**MgZnTe2 (P-4m2): the biaxial strain in the (001) plane required for a prescribed volume per atom**

For MgZnTe2 (P-4m2), we searched for the biaxial strain in the (001) plane yielding a volume per atom of 32.326 Å³ within 0.040 Å³, with each run calculated at the PBE level in GPAW. Runs can be carried out only at 0, +1, +2 and +3 %, with no intermediate settings.

At 0 %, the initial run returns 31.815 Å³. With the current value too low, the choice of the next setting follows from the fact that stretching a crystal usually gives it more volume. Accordingly, +2 % is calculated next and yields 32.328 Å³. The value is within the tolerance, which ends the search. By interpolating between the calculated points, we estimate that exactly 32.326 Å³ is reached near +1.99 %.